The aim was to find the pressure at which the volume per atom of BaTaTe3 (P6_3/mmc) reached 29.916 Å³, within 0.100 Å³. This was answered with PBEsol calculations in GPAW. Runs were possible only at the following settings: 0, 1.5, 3 and 4.5 GPa.

At 0 GPa, the first run gave 30.854 Å³. With the value so far too high, the search moved to the side indicated by the physics, because pressure lowers the volume per atom. The run at 1.5 GPa gave 29.912 Å³. The value lay within the tolerance, which ended the search. The runs, interpolated, placed an exact 29.916 Å³ near 1.49 GPa.